Goal: find the strain along [010] under uniaxial stress at which the mean nearest-neighbour distance of SnPbSe2 (Amm2) reaches 2.7664 Å, within 0.0007 Å. Calculated with r2SCAN+rVV10 in VASP. Settings are limited to -1, 0, +1 and +2 %. Other values cannot be run.

First run at +2 %: 2.7577 Å. The first run used the setting at one end of the range. Its value was too low. Only settings on one side are left, so +1 % is next. It gives 2.7613 Å. By a straight line through the last two points, the target lies at about -0.4 %. The run at 0 %, the closest setting available, gives 2.7651 Å. Closer, still short. Further to -1 %. Result: 2.7686 Å. There is no setting that works. -1 % gives a result on one side of 2.7664 Å, 0 % on the other. Both are outside the tolerance. We keep 0 %, with 2.7651 Å, as the closest. Between the two, a straight line reaches the target at about -0.4 %.